### Searching crystals of two elements for a set electronic permittivity

Which of 12 crystals of two elements had an electronic permittivity of 4.4, within 0.1? We calculated one candidate after another with PBEsol in VASP 6.6.1.

Values of minimum direct gap for all candidates were already available from earlier calculations:

```
candidate  structure  minimum direct gap (eV)
GeF2        fluorite                      4.0
SrCl2           Pnnm                      5.3
Ga2O3            R3m                      1.9
GeO2            Fddd                      3.3
GaF3            R-3c                      5.0
CO2           P3_221                      6.3
CaBr2           Pnnm                      4.5
Al2O3         Cmc2_1                      4.2
ZnO2            Pa-3                      2.3
AlS             Pnnm                      1.9
CsF        CsCl type                      6.0
CdF2          P3_121                      2.1
```

In earlier results for crystals of two elements, the electronic permittivity was mostly lower when the minimum direct gap was larger. The candidates were chosen with this in mind. The first candidate was GeF2, with an electronic permittivity of 3.9. This was too low, so the next candidate had a smaller minimum direct gap: ZnO2, at 2.3 eV. It gave 4.2. To bring the value up, we picked Ga2O3, with a smaller minimum direct gap of 1.9 eV, and obtained 4.4. It met the target of 4.4, so no further crystals were examined.